Picking from crystals that contain antimony by effective electron mass

Candidates are 9 crystals that contain antimony. Want effective electron mass at 0.584 mₑ, within 0.070 mₑ. r2SCAN in VASP, one at a time. Known from earlier runs: the band gap of each candidate. See the table.

| candidate | band gap (eV) |
|---|---|
| ZrTi3Co4Sb4 (P-43m) | 1.14 |
| AlGaInSb3 (Pm) | 0.56 |
| AlGa2In2SbAs4 (Cm) | 0.60 |
| PbSb2O6 (R-3m) | 2.96 |
| Al3GaSbAs3 (Amm2) | 0.50 |
| Cs2KSbI6 (Fm-3m) | 2.61 |
| AlGa2InSb4 (P-42m) | 0.45 |
| Zn4Sn4Sb2AsP5 (P1) | 0.57 |
| Al3Sb2As (P3m1) | 0.83 |

We pick using a trend seen before in crystals that contain antimony. Those with a larger band gap mostly have a larger effective electron mass. The trend is not assumed beyond crystals that contain antimony.

Started with AlGa2In2SbAs4. Got 0.045 mₑ. This is below the target, so a crystal with a larger band gap is next: ZrTi3Co4Sb4, with 1.14 eV. It gives 1.913 mₑ. Linear estimate: band gap near 0.76 eV. Nearest remaining candidate is Al3Sb2As, at 0.83 eV. Got 0.135 mₑ. Result: none. Wanted a crystal with a band gap between 0.83 eV and 1.14 eV. This follows from the results so far and the rule that guided the search. No remaining candidate has a value there. Al3Sb2As was nearest, at 0.135 mₑ.